Among 8 strontium-doped crystals that contain arsenic, we searched for one with a change in volume per atom of -1.41 %, within 0.06 %, calculating one candidate at a time with UPET at the PET-OMat-S level. From earlier calculations, the distance to the site's neighbours is available for all candidates. These values are listed below.

| candidate | crystal structure | defect | mean distance to neighbours (Å) |
|---|---|---|---|
| BaMn2As2 | I4/mmm | Sr-doped, cell of 25 atoms | 3.65 |
| Ba2MgAs2 | Cmc2_1 | Sr-doped, cell of 30 atoms | 3.30 |
| ThSc3As4 | Pm-3m | Sr-doped, cell of 32 atoms | 2.86 |
| BaRh2As2 | I4/mmm | Sr-doped, cell of 25 atoms | 3.71 |
| K4CdAs2 | R-3m | Sr-doped, cell of 28 atoms | 3.73 |
| InAs | zinc blende | Sr-doped, cell of 32 atoms | 2.96 |
| BaZnCuAs2 | I-4m2 | Sr-doped, cell of 25 atoms | 3.71 |
| Rb2Ca2SbAs | P4mm | Sr-doped, +1.5% biaxial strain in the (001) plane, cell of 24 atoms | 4.06 |

For strontium-doped crystals that contain arsenic, earlier results indicate that the change in volume per atom is mostly smaller where the distance to the site's neighbours is larger. We use this to guide the choice.

Calculated first, Sr-doped BaMn2As2 has a change in volume per atom of -1.07 %. With the result above the target, we turned to Sr-doped K4CdAs2, whose distance to the site's neighbours of 3.73 Å is larger, and found -1.40 %. This crystal is therefore the one that was looked for, and the search ends after two runs.